The aim of this search is the biaxial strain in the (001) plane that brings the density of TiVGe4 (F222) to 7.71 g/cm³ within 0.01 g/cm³. All runs use LDA in CP2K. For this question I am limited to the settings -2.4, -1.6, -0.8 and 0 %, and I cannot place runs between them.

At 0 % I get 7.44 g/cm³.
The value so far was too low. Since stretching a crystal usually lowers its density, I moved to -1.6 %, on the side this points to, and obtained 7.62 g/cm³.
The linear estimate from the last two runs is about -2.40 %. At -2.4 %, the nearest setting I can use, the result is 7.72 g/cm³.
That is close enough to the target of 7.71 g/cm³, and the search ends here.

For reference, here are the runs from this report in the order in which I carried them out.

```
strain (%)  density (g/cm³)
0                      7.44
-1.6                   7.62
-2.4                   7.72
```